### Pressure and the density of NbCrN2 (R-3m)

At which pressure does the density of NbCrN2 (R-3m) reach 8.01 g/cm³, within 0.02 g/cm³? PBEsol calculations in VASP answer this. The entries for this crystal cover 0, 5, 10, 15 and 20 GPa and no other settings.

Starting at 0 GPa, the run gives 7.61 g/cm³.

The last result is too low. As pressure raises the density, the next candidate is 10 GPa, whose run gives 7.86 g/cm³.

A linear estimate through the last two points gives about 16.0 GPa, so the next run is at 15 GPa. It yields 7.97 g/cm³.

The last step went the right way but not far enough, so 20 GPa is next. It gives 8.07 g/cm³.

Settings 15 GPa and 20 GPa are adjacent and their results enclose the target of 8.01 g/cm³. Neither lies within the tolerance, so the search ends without a match. The nearest result is 7.97 g/cm³, from 15 GPa. Interpolating linearly gives about 17.0 GPa.

The table that follows lists each run described above, in order.

\begin{tabular}{lr}
\hline
pressure (GPa) & density (g/cm³) \\
\hline
0 & 7.61 \\
10 & 7.86 \\
15 & 7.97 \\
20 & 8.07 \\
\hline
\end{tabular}